# Identification of a crystal with a given ionisation energy among films that contain zinc

Calculations with PBE0@PBE in GPAW 26.7.0 are used to find, among 14 films that contain zinc, one with an ionisation energy of 5.0 eV within 0.1 eV. Each calculation treats a single candidate. The crystal structures had previously been relaxed with PBE.

Earlier calculations provide the band gap for all candidates. These values are collected below.

```
candidate         crystal structure    film  band gap (eV)
LiZnP(110)             half-Heusler  18.3 Å            2.6
Li3Zn2SbO6(010)                C2/m  13.7 Å            4.8
Li2ZnCdP2(11-20)                R3m   8.4 Å            2.5
Zn3TeSeS(11-20)                P3m1   6.1 Å            3.5
ZnCd2Te2S(010)                   Cm   6.6 Å            3.1
ZnTe(10-10)                wurtzite   3.8 Å            3.7
SrZnPF(100)                  P4/nmm   4.0 Å            2.8
ZnBe3O4(010)                   Amm2   6.8 Å            2.8
Mg2ZnO3(010)                   Immm   6.4 Å            4.7
MgZnTe2(11-20)                 P3m1   8.9 Å            3.6
ZnP2O6(001)                    C2/c   4.7 Å            5.4
ZnSiN2(11-20)                   R3m   9.2 Å            3.2
ZnCdSe2(11-20)                 P3m1   4.2 Å            4.0
MgZnSe2(11-20)                 P3m1   6.2 Å            4.1
```

In earlier results for films that contain zinc, the band gap and the ionisation energy mostly rise together, a larger band gap corresponding to a higher ionisation energy. This trend directs the search.

Starting with Mg2ZnO3(010), one obtains 6.8 eV.

The value lies above the target. Choosing a smaller band gap, the next candidate is Zn3TeSeS(11-20) at 3.5 eV, giving 6.6 eV.

This is too high, so a crystal with a smaller band gap is taken next: LiZnP(110), with a band gap of 2.6 eV. It gives 5.0 eV.

The crystal sought has thereby been found, after three runs in total.